Selection of crystals that contain germanium by minimum direct gap

The search seeks, among 10 crystals that contain germanium, one with a minimum direct gap of 1.49 eV to within 0.20 eV, calculating each candidate in turn with mBJ in VASP 6.6.1. Structural relaxation preceded the calculations and was done with PBEsol.

Each candidate's mean atomic mass, known in advance, is given below.

| candidate | mean atomic mass (u) |
|---|---|
| HfSi2GeO8 (Pm) | 36.27 |
| LiGeBO4 (I-4) | 22.05 |
| ZrSi2GeO8 (Pm) | 29.00 |
| Y3GeF5 (P-62m) | 48.26 |
| Mg2GeSnN4 (Pc) | 37.00 |
| ZrHfSiGeO8 (I-4m2) | 41.54 |
| Si7Ge9 (Pm) | 53.14 |
| SiGeSn2O8 (Pmmm) | 38.84 |
| HfTiSiGeO8 (I-4m2) | 37.92 |
| LuTaGe2O6 (P4/mmm) | 59.72 |

Candidates are selected according to a trend among crystals that contain germanium: earlier results show that a higher mean atomic mass mostly goes with a smaller minimum direct gap.

Si7Ge9 is taken first and gives 0.95 eV.

Since the value is too low, ZrHfSiGeO8 follows, with its lower mean atomic mass of 41.54 u. The result is 6.11 eV.

From the last two results, a linear estimate gives a mean atomic mass of about 51.93 u. The closest candidate left is Y3GeF5 (48.26 u), which gives 1.49 eV.

The search ends with Y3GeF5, whose value of 1.49 eV meets the target.